Our goal here: a mean nearest-neighbour distance of 2.6886 Å for Ir (fcc), within 0.0030 Å, by choosing the right shear strain between [001] and [110]. All runs are done with PBEsol in the unnamed plane-wave code. The settings we are able to run are 0, +2.25, +4.5 and +6.75 %, and no others.

We start at 0 % and get 2.7083 Å. The first run, at the outermost setting, gave a value that is too high. With that, the search can only move in one direction. Next comes +4.5 %, with a result of 2.6654 Å. From the last two runs, a linear estimate puts the target at roughly +2.1 %. We run at +2.25 %, as close as we can get, and obtain 2.6868 Å. This is within the tolerance of the target, so the search stops here.